### Finding the pressure that brings ZrNb5N6 (R32) to a chosen lattice parameter c

To find where the lattice parameter c of ZrNb5N6 (R32) comes to 16.712 Å, within 0.005 Å, we vary the pressure and calculate each setting with PBE in SIESTA. Only the settings 0, 1.5, 3 and 6 GPa are available for calculation.

The first run, at 0 GPa, gives 16.735 Å. The current value is too high. It is known that pressure usually shortens the lattice parameters, so the search shifts to 3 GPa and finds 16.680 Å.

A straight line through the last two runs reaches the target at about 1.3 GPa. The nearest available setting is 1.5 GPa, and it gives 16.709 Å. That meets the target of 16.712 Å within the tolerance, so no further runs are needed.